Finding the share of In replaced by Sc that gives InN (rock salt) a target Debye temperature

The target is a Debye temperature of 929 K for InN (rock salt), with a tolerance of 20 K, and the setting to be varied is the share of In replaced by Sc. The calculations are done with MS2 in VASP. Only the settings 0, 25, 50, 75 and 100 % are available for the runs.

The first calculation, at 25 %, gives 544 K. The result so far is too low, but with only one point the direction of change is not yet known. A second run at 75 % gives 755 K. The last step went in the right direction but not far enough, so the next run is made further on, at 100 %. It gives 933 K. This result lies close enough to the target, so no further runs are needed. If the results are interpolated, the setting for exactly 929 K comes out at roughly 99.4 %.